Sought is the share of F replaced by Cl at which RbF (rock salt) has a mean nearest-neighbour distance of 2.982 Å (within 0.020 Å). Calculations with PBEsol in Quantum ESPRESSO are used for this. Only the settings 0, 25, 50, 75 and 100 % can be used for the runs.

A first run at 100 % gives 3.270 Å. Too high a value was returned by the first run, made at an extreme setting. This left settings on a single side, of which 50 % was taken next. It gave 3.099 Å. The last two runs are joined by a straight line, which meets the target at about 16 %. The nearest setting, 25 %, gives 2.975 Å. Since the tolerance is satisfied, the search stops at this point, after three runs.